The target for Ga2AsP (P-4m2) is a density of 4.63 g/cm³, within 0.01 g/cm³. The setting to find is the biaxial strain in the (100) plane, and PET-OMAD-S calculations in UPET are used for it. The available settings are -1, 0, +1 and +2 %, and no others.

Run one is at 0 % and yields 4.77 g/cm³.

We are too high at the moment. Since stretching a crystal usually lowers its density, +2 % is the sensible next step. It comes out at 4.63 g/cm³.

This meets the target, and we stop.